The aim here is to find the thickness of a film with (010) faces for which MgHgS2 (Cm) has an electron affinity of 3.595 eV, within 0.020 eV, using HSE06 calculations in the unnamed code. Runs are limited to 4.1, 6.2, 8.2 and 10.3 Å, and no intermediate settings are available.

A first calculation is made at 8.2 Å and gives 3.948 eV. The value exceeds the target. Since one run alone does not indicate the direction, we try 6.2 Å next and obtain 3.700 eV. Moving further in the same direction, to 4.1 Å, is the next step, since the last one was right but insufficient. It gives 3.581 eV. The target value is thus reached within the tolerance, and the search ends at this point.

The runs described above are listed in the table below in the order in which they were carried out.

```
thickness (Å),electron affinity (eV)
8.2,3.948
6.2,3.700
4.1,3.581
```